Target: a density of 8.932 g/cm³ within 0.100 g/cm³ for Mo (bcc). Variable: share of Mo replaced by Fe. Calculations: PBEsol, VASP. Restriction: the setting is limited to 0, 25, 50, 75 and 100 %.

At 100 %, the first run gives 8.576 g/cm³. The starting setting was at one end of the range, and it fell short. Hence only settings on the opposite side are left, and 75 % is tried next, giving 9.209 g/cm³. Between 75 % and 100 % there is no further setting, and the target of 8.932 g/cm³ lies between their results. Neither result is within the tolerance. The best available is 75 %, which gives 9.209 g/cm³. Interpolating linearly gives an estimate of about 86 % for the target.